The aim was to find which of 9 crystals that contain indium has a density of 5.52 g/cm³, within 0.10 g/cm³. Candidates were calculated one after another using PBE in the unnamed code. For all candidates, the mean atomic mass is known in advance, as listed below.

```
candidate   structure  mean atomic mass (u)
InB2             R-3m                 45.48
InCuO            Pmmn                 64.79
In5Sb3As2        P2/m                108.92
InH2            P-4m2                 38.95
In7O            Fm-3m                102.47
GaIn2P3         P-3m1                 65.38
Sr2In          P6/mmm                 96.69
Ga2InN3        P6/mmm                 49.38
InSb3      Cu3Au type                120.03
```

In earlier results for crystals that contain indium, crystals whose mean atomic mass is higher mostly have a higher density. We rely on this trend when selecting candidates.

The first candidate was In7O, with a density of 6.75 g/cm³. The value was too high. The next candidate, GaIn2P3, has a lower mean atomic mass of 65.38 u, and it gave 5.47 g/cm³. It is therefore the crystal that was looked for. The search required two runs.